For GaIn3P4 (Cm), we need the biaxial strain in the (100) plane at which its volume per atom comes to 24.29 Å³ within 0.04 Å³. We find it with PET-MAD-S 1.6 runs in UPET. The available settings are -1, -0.5, 0, +0.5 and +1 %, and runs are limited to these.

A first run at -0.5 % returns 24.12 Å³. So far the result is too low. Given that stretching a crystal usually gives it more volume, +0.5 % is the natural next step, and it gives 24.49 Å³.

Drawing a straight line through the last two points puts the target near -0.04 %. We run the closest available setting, 0 %, and get 24.30 Å³. The target of 24.29 Å³ is thus met within the tolerance after three runs.